Our question is at what biaxial strain in the (001) plane the electronic permittivity of Cs2SeBr6 (Fm-3m) reaches 4.51, allowing a tolerance of 0.01. To answer it, we run calculations with PBEsol in the unnamed plane-wave code. Only -1, -0.5, 0, +0.5 and +1 % are available as settings for the runs, and any answer must be chosen from among them.

To get started, we calculate at +0.5 % and obtain 4.46. So far the result is too low. With only one point we do not know which way the setting should move, so a second run at +1 % follows, giving 4.43. From a linear estimate based on the latest two runs, the target should be reached at about -0.33 %. We choose -0.5 % as the nearest setting and obtain 4.54. Using a straight line through the last two points, we estimate that the target lies at about -0.09 %. The run at 0 %, the nearest available setting, yields 4.50. The result lies within the tolerance, which means the search is finished. Reaching 4.51 took four runs.